## The Debye temperature of crystals that contain sulfur and the choice of a crystal

A Debye temperature of 269 K, within 5 K, is sought among 13 crystals that contain sulfur, calculating the candidates one by one with Stillinger-Weber in LAMMPS.

The table gives the known mean atomic mass of each candidate.

```
candidate        structure  mean atomic mass (u)
Cd3HgSe3S              R3m                 100.8
HgS            zinc blende                 116.3
Zn2Hg3Se2S3             Cm                  98.7
Zn2Cd3HgS6            P3m1                  71.7
Zn3Cd3TeSe3S2         P31m                  80.2
Hg7Se3S4               R3m                 126.4
ZnCd2HgS4            P-4m2                  77.4
Zn3TeS2              I-4m2                  64.6
Hg3TeS2              I-4m2                 132.2
Cd2TeS                 R3m                  96.1
Zn4CdHgS6               Pm                  63.9
ZnCd2HgSe2S2          P3m1                  89.1
Cd2HgTeS2             P3m1                 102.9
```

For crystals that contain sulfur, earlier results show that a higher mean atomic mass mostly goes with a lower Debye temperature, and this guides the choice. The search starts with Zn2Hg3Se2S3, which gives 209 K. Since the result is too low, Zn2Cd3HgS6 is taken next, with its lower mean atomic mass of 71.7 u. It gives 311 K. A linear estimate from the last two results places the target near a mean atomic mass of 82.8 u. The closest remaining candidate is Zn3Cd3TeSe3S2 (80.2 u), which gives 287 K. Drawn through the last two results, a straight line meets the target at a mean atomic mass of about 86.6 u. Nearest among those left is ZnCd2HgSe2S2, at 89.1 u. It yields 267 K. This crystal matches the target, and the search ends here.